Calculations with PBEsol in CP2K 2026.2 are used to find the strain along [001] under uniaxial stress at which the mean nearest-neighbour distance of VO2 (rutile) equals 1.899 Å to within 0.001 Å. Only the settings -3.6, -2.4, -1.2 and 0 % were available for the runs.

First, 0 % is tried, giving 1.911 Å. It is known that stretching a crystal usually moves its atoms apart. With the present value too high, the next run therefore uses -2.4 %, which yields 1.899 Å. This is within the tolerance, so the search ends here.